The minimum direct gap of crystals that contain cadmium and the search for a given value

Which of 10 crystals that contain cadmium has a minimum direct gap of 3.03 eV, within 0.10 eV? To find out, I calculated the minimum direct gap of the candidates one at a time with RPBE in SIESTA 5.4.2. The table below lists the mean atomic mass of each candidate, which was known beforehand:

```
candidate   structure  mean atomic mass (u)
Cd2SeS          P-4m2                    84
VAlCd4O8         P2/m                    47
Zn2Cd2SeS3         Pm                    66
CdZnS2          P-4m2                    60
Sc4ZnCdO8       F-43m                    35
MgZnCd2O4          Pm                    47
Cd3HgSe2S2       P3m1                    95
ZnAl4CdO8       F-43m                    30
MgCdS2           P3m1                    50
CdPb2Se3        P-3m1                   127
```

Among crystals that contain cadmium, a higher mean atomic mass has mostly gone together with a smaller minimum direct gap in earlier results, and this guided the search.

The first candidate was MgCdS2, for which the minimum direct gap came out as 2.12 eV.

This value is too low. A lower mean atomic mass was called for, so I chose ZnAl4CdO8, at 30 u, which gave 3.11 eV.

The search can stop here, as this crystal matches the target value, 3.03 eV.